At which pressure does the mean nearest-neighbour distance of Ge2Se6C (C222) reach 2.20 Å, within 0.01 Å? PBE calculations in the unnamed plane-wave code answer this. The set of possible settings consists of 0, 1.5, 3 and 4.5 GPa and nothing in between.

We begin with 1.5 GPa. The result is 2.18 Å. We know that pressure usually brings the atoms closer together. With the current value too low, this points to 0 GPa, which yields 2.20 Å. The result meets the target 2.20 Å within the tolerance, and we stop here after two runs.